The task is to find the strain along [0001] under uniaxial stress at which SiC (P6_3mc) has a mean nearest-neighbour distance of 1.845 Å, to within 0.003 Å. The calculations use r2SCAN+D3(BJ) in the unnamed code. Only the following settings are available for runs: -4.5, -3, -1.5 and 0 %.

We begin at 0 % and obtain 1.879 Å.

Here stretching a crystal usually moves its atoms apart. With the value so far too high, that places the next run at -3 %, and the result there is 1.845 Å. We have reached the target of 1.845 Å within the tolerance, which ends the search.